**Dependence of the minimum direct gap of HfPtS4 (P2/m) on biaxial strain in the (100) plane**

The aim is the biaxial strain in the (100) plane that brings the minimum direct gap of HfPtS4 (P2/m) to 1.722 eV within 0.008 eV. The calculations use HSE06@PBE in GPAW. The calculations start from structures previously relaxed with rev-vdW-DF2. Calculations are available only at -3.6, -2.4, -1.2 and 0 %.

The calculation at -3.6 %, the starting point, gives 1.650 eV. Because the first run, at the end of the range, produced a value below the target, the search continued on the only side left. The run at -1.2 % gave 1.769 eV. The linear estimate from the last two runs places the target near -2.1 %. We run at -2.4 %, the closest available setting, and obtain 1.716 eV. The target of 1.722 eV is thus met within the tolerance, and the search stops here.